At which share of Sb replaced by P does the shear modulus of ScSb (rock salt) reach 68.28 GPa, within 2.00 GPa? This was determined by PBEsol calculations in VASP. Only the following settings can be computed: 0, 25, 50, 75 and 100 %.

The value obtained at 0 %, the starting point, is 36.16 GPa. The value from the first run, taken at an end of the range, was too low. Since the search cannot go further in that direction, it proceeds to 50 %, where the value is 47.47 GPa.

Since the last change was in the correct direction but insufficient, 100 % is tried next and yields 68.20 GPa. The result is within the tolerance, so no further runs are needed. The search required three runs in total.